A sequence of runs with PBEsol in VASP 6.6.1 is carried out to identify the strain along [0001] under uniaxial stress at which the volume per atom of Al2In4Sb3P3 (P3m1) equals 28.467 Å³ within 0.020 Å³. The settings considered here are restricted to 0, +0.75, +1.5 and +2.25 %.

Starting at 0 %, the calculation gives 28.122 Å³. It is known that stretching a crystal usually gives it more volume. With the current value too low, the calculation was therefore repeated at +0.75 %, which yielded 28.232 Å³.

From a straight line through the two most recent results, the target is expected at about +2.35 %. The run is made at +2.25 %, the nearest available setting, and gives 28.468 Å³. The result is therefore sufficiently close to the target of 28.467 Å³, and no further runs were needed.